The question is which biaxial strain in the (110) plane gives MnFe3 (P4/mmm) an in-plane stress of 4.2 GPa, within a tolerance of 0.4 GPa. Each step is a calculation with MEAM, carried out in LAMMPS. Because runs can only be performed at -2, -1, +1 and +2 %, the question comes down to choosing among these settings.

The first run, at -1 %, gives -2.1 GPa. It is known that more stretching needs more tensile stress. Since the value found so far is too low, the search shifts accordingly to +1 %, where the result is 2.2 GPa. On a linear estimate, the target lies at about +1.9 %. The nearest setting that can be used is +2 %, and it gives 4.3 GPa. This result is close enough to the target of 4.2 GPa, and the search stops.